The question here is at which biaxial strain in the (11-20) plane the strain normal to the plane of Si2Ge3Sn3 (P3m1) reaches 1.066 %, within 0.100 %. We answer it with GFN1-xTB calculations in tblite 0.8.0. The available settings are limited to -1, -0.5, +0.5 and +1 %.

At +0.5 %, the first calculation yields -0.473 %. Our current value is too low, and a crystal that is stretched in a plane usually gets thinner across it. The search therefore moves to -0.5 %, which gives 0.518 %. The last two runs, joined by a straight line, put the target at roughly -1.05 %. At -1 %, the closest setting to that, the result is 1.053 %. The result falls within the tolerance, so the search is finished after three runs.